The question addressed here is which of 9 crystals of four elements has a net spin moment per atom of 0.643 μB, within 0.030 μB. The net spin moment per atom is calculated with SCAN in GPAW for one candidate at a time. The crystal structures used in these calculations had previously been relaxed with PBE. The table below gives the density of states near the Fermi level of the candidates, taken from earlier calculations.

```
candidate           DOS within 0.2 eV of the Fermi level (states/eV per atom)
Mn3GaFe3Bi (P-6m2)                                                        0.7
YFe2ReSi2 (Cmmm)                                                          0.6
Al3CoNiIr (P3m1)                                                          0.3
VFeCoGe (F-43m)                                                           0.3
VFeIrGe (F-43m)                                                           0.3
Mn2GaAg4Si (R-3m)                                                         0.3
Mn2GaAg4Sn (R-3m)                                                         0.3
Mn2GaAg4Pb (R-3m)                                                         0.3
Li2HfCoP2 (P-4m2)                                                         0.2
```

For crystals of four elements, earlier results indicate that a higher density of states near the Fermi level mostly comes with a larger net spin moment per atom. This relation is used to direct the search.

1. Starting with Al3CoNiIr, the calculation gives a net spin moment per atom of 0.257 μB.
2. Because the value is below the target, YFe2ReSi2 is tried next, since its density of states near the Fermi level of 0.6 states/eV per atom is higher. It returns 0.649 μB.

It follows that this is the crystal being looked for, found after two runs.